Calculations with LDA in VASP 6.6.1 are used to identify which of 15 films with (0001) faces has a work function of 4.62 eV, within 0.05 eV. The candidates are treated one at a time. Earlier calculations provide the mean nearest-neighbour distance for each candidate, as given in the following table.

```
candidate        crystal structure                     film  mean nearest-neighbour distance (Å)
LiHg3(0001)               P6_3/mmc                    4.7 Å                                3.022
Te(0001)                    P3_221                   21.8 Å                                2.880
Mg3Cd3Sn2(0001)                  –  10 Å, Cd at the surface                                3.066
Fe3Ge(0001)               P6_3/mmc                    6.1 Å                                2.437
Al3Ni2(0001)                 P-3m1                   14.8 Å                                2.394
Ti3Pb(0001)               P6_3/mmc                    9.4 Å                                2.750
Mg3In3Sn2(0001)                  –  10 Å, In at the surface                                3.049
GaP(0001)                     R-3m                   12.6 Å                                2.301
Mg3Sn(0001)               P6_3/mmc                   12.8 Å                                3.060
FeNi(0001)                       –   8 Å, Fe at the surface                                2.412
Ni3Sn(0001)               P6_3/mmc                    6.3 Å                                2.500
AlCoW(0001)                 P3_112                    8.5 Å                                2.473
NiCu(0001)                       –   8 Å, Cu at the surface                                2.419
Ti3AgS3(0001)             P6_3/mmc                    4.5 Å                                2.373
WSi2(0001)                  P6_222                   11.0 Å                                2.483
```

Within films with (0001) faces, earlier results show a smaller work function mostly accompanying a larger mean nearest-neighbour distance, which guides the selection.

Starting with AlCoW(0001), the calculation gives a work function of 4.79 eV. Since the value is too high, a candidate with a larger mean nearest-neighbour distance follows, namely WSi2(0001) with 2.483 Å. The calculation gives 4.59 eV. This candidate meets the target of 4.62 eV: WSi2(0001) gives 4.59 eV. The search required two runs.